Screening point defects in crystals that contain barium for a given maximum gap near the Fermi level

Among 13 point defects in crystals that contain barium, we look for a maximum gap near the Fermi level of 1.23 eV, within 0.10 eV. The maximum gap near the Fermi level of each candidate is calculated in turn, with PBEsol in the unnamed code.

The following table gives the distance to the site's neighbours for each candidate, as obtained in earlier calculations.

| candidate | crystal structure | defect | mean distance to neighbours (Å) |
|---|---|---|---|
| BaLaAlS4 | P2_1/m | Sn-doped, cell of 28 atoms | 2.47 |
| BaTiO3 | Amm2 | In-doped, cell of 40 atoms | 2.14 |
| Ba3MoO6 | C2/m | Pb-doped, cell of 40 atoms | 2.50 |
| Ba2ZrTiO6 | Fm-3m | Hf-doped, cell of 40 atoms | 2.05 |
| BaAl2O4 | P6_322 | S-doped, cell of 42 atoms | 2.24 |
| BaSrCd4P4 | C2/m | Ge-doped, cell of 30 atoms | 2.69 |
| BaHfN2 | P4/nmm | Ti-doped, cell of 32 atoms | 2.05 |
| BaLiP | P-62m | C-doped, cell of 27 atoms | 3.04 |
| BaTiS4 | C2/c | Zr-doped, cell of 48 atoms | 2.56 |
| BaHfSO2 | P4mm | Fe-doped, cell of 40 atoms | 1.92 |
| Ba3Nb2O8 | R-3m | Ta-doped, cell of 26 atoms | 1.85 |
| Ba3BPO3 | P6_3/mmc | Si-doped, cell of 48 atoms | 3.44 |
| BaSi2 | Pnma | Br-doped, cell of 24 atoms | 3.17 |

Earlier results for point defects in crystals that contain barium show that those with a larger distance to the site's neighbours mostly have a smaller maximum gap near the Fermi level. We use this to guide the choice.

1. The search starts at In-doped BaTiO3, and the maximum gap near the Fermi level we obtain is 2.48 eV.
2. To bring the result down, we pick a crystal with a larger distance to the site's neighbours, namely Zr-doped BaTiS4 at 2.56 Å. The calculation gives 1.29 eV.

This crystal is the one we were looking for, since its result lies within the tolerance of the target.